# Finding the share of P replaced by Sb that gives Na3P (I4/mmm) a chosen density

The question here is which share of P replaced by Sb brings the density of Na3P (I4/mmm) to 2.42 g/cm³, with a tolerance of 0.05 g/cm³. The runs were done with PET-MAD-S 1.6 in UPET. The set of possible settings is limited to 0, 33.3, 66.7 and 100 %.

We start at 66.7 % and obtain 2.74 g/cm³. We are above the target and cannot yet tell which way to move, so we run at 0 %. The result is 2.02 g/cm³.

A linear estimate from the last two runs puts the target near 37 %. We run at 33.3 %, the closest setting available, and get 2.41 g/cm³. This is within the tolerance, so the search ends here.